For SnP3 (R-3m), we seek the strain along [0001] under uniaxial stress at which the density comes to 4.03 g/cm³ within 0.01 g/cm³, using PBE calculations in the unnamed plane-wave code. Calculations are available only at 0, +1.5, +3 and +4.5 %, so the answer must be chosen from these settings.

A first calculation at 0 % yields 4.06 g/cm³. The value so far is too high. Since stretching a crystal usually lowers its density, the next run uses +1.5 %, which gives 4.03 g/cm³. The search thus ends at +1.5 %, with 4.03 g/cm³ after two runs.